Target: a volume per atom of 9.62 Å³ for Co3PdB2 (Fmm2), tolerance 0.01 Å³. Variable: strain along [001] under uniaxial stress. Calculations: PET-OMat-S in UPET 0.3.1. The accessible settings are limited to -3, -1.5, 0, +1.5 and +3 %.

The first run, at -1.5 %, gives 9.50 Å³. The current value is too low. Since stretching a crystal usually gives it more volume, the next run uses +1.5 %. It gives 9.58 Å³. Drawing a straight line through the last two points puts the target near +3.0 %. The run at +3 %, the closest available setting, gives 9.62 Å³. This is within tolerance of the target, and the search ends.